The question is which of 12 crystals of space group P3m1 has a maximum zone-centre phonon frequency without LO shift of 529.4 cm⁻¹, within 20.0 cm⁻¹. I calculate the maximum zone-centre phonon frequency without LO shift for one candidate at a time with SevenNet-l3i5+D3(BJ) in SevenNet.

From earlier calculations I already have the mean nearest-neighbour distance for every candidate:

```
candidate	mean nearest-neighbour distance (Å)
Al4TeSeS2	2.4421
CaZrO3	2.1608
ScAl3N4	1.9115
ScIn3N4	2.1392
Zn3PbTe4	2.6963
TiSnSe3S	2.5970
HfSn3Se6S2	2.6684
In4Se3S	2.6254
LaScO3	2.1898
Zn3In2Te6	2.6952
GaIn5Se5S	2.6052
LuScO3	2.1534
```

In earlier results for crystals of space group P3m1, the ones with a larger mean nearest-neighbour distance have mostly shown a lower maximum zone-centre phonon frequency without LO shift. This guides which candidate I try next. The first candidate is CaZrO3, which gives 624.6 cm⁻¹. The last value is too high. I continue with LaScO3, whose mean nearest-neighbour distance of 2.1898 Å is larger, and get 562.9 cm⁻¹. Too high. The next candidate has a larger mean nearest-neighbour distance: Al4TeSeS2 (2.4421 Å). The result is 521.2 cm⁻¹. This is the crystal sought. The search is complete.